The question was which of 9 crystals that contain sulfur has a Fermi velocity of 3.50 ×10⁵ m/s, within 0.20 ×10⁵ m/s. We calculated the Fermi velocity for one candidate at a time with LDA in SIESTA 5.4.2. Structure relaxation had been done in advance, with PBEsol.

For each candidate, the mean atomic mass was known beforehand:

| candidate | mean atomic mass (u) |
|---|---|
| ZnCoSO (P3m1) | 43.1 |
| InAgSeS (R3m) | 83.4 |
| MnCoS2 (R-3m) | 44.5 |
| NiS (NiAs type) | 45.4 |
| In2TeS (R-3m) | 97.3 |
| PtTeS (P3m1) | 118.2 |
| Ga2TeS (R-3m) | 74.8 |
| Hg2TeS (R-3m) | 140.2 |
| HgPbSeS (Pmm2) | 129.7 |

Among crystals that contain sulfur, a higher mean atomic mass had mostly gone with a higher Fermi velocity in earlier results, and we chose candidates accordingly.

1. First calculated was In2TeS, with a Fermi velocity of 7.53 ×10⁵ m/s.
2. This was too high, so a crystal with a lower mean atomic mass came next: ZnCoSO, whose mean atomic mass is 43.1 u. It gave 1.34 ×10⁵ m/s.
3. The value was below the target. We moved to a higher mean atomic mass and took Ga2TeS (74.8 u), which gave 9.03 ×10⁵ m/s.
4. A straight line through the last two results put the target at a mean atomic mass of about 52.0 u. The nearest remaining candidate was NiS (45.4 u), which gave 3.62 ×10⁵ m/s.

It was within the tolerance, so this crystal was the one sought and the search stopped.